Below, 13 crystals that contain aluminium are examined one at a time until one has a minimum direct gap within 0.100 eV of 1.034 eV. Each minimum direct gap is calculated with LDA in SIESTA.

For each candidate, the volume per atom from earlier calculations is as follows.

| candidate | structure | volume per atom (Å³) |
|---|---|---|
| Al4Se3S3 | P2/m | 19.650 |
| Al2In3As3P2 | R3m | 24.609 |
| Al2GaSb2As | P3m1 | 26.518 |
| Al2BP3 | Imm2 | 16.979 |
| AlB2PN2 | Cm | 11.956 |
| AlInP2 | Pmc2_1 | 22.498 |
| KAlO2 | Fd-3m | 15.538 |
| AlGaSbP | Pmm2 | 24.013 |
| AlIn2SbP2 | I-4m2 | 25.911 |
| GaAlN2 | P-4m2 | 10.682 |
| MgAl2Se4 | R-3m | 23.388 |
| AlGa2InO6 | R3 | 9.954 |
| Li5AlTeN2 | P4/mmm | 14.636 |

We rely on a trend seen in earlier results for crystals that contain aluminium. Those with a larger volume per atom mostly have a smaller minimum direct gap.

The search begins with Al4Se3S3, and the result is 0.538 eV. Since the value falls short of the target, Al2BP3 was taken next because of its smaller volume per atom of 16.979 Å³. The result is 0.977 eV. This crystal is the one the search was for. It took two runs to find it.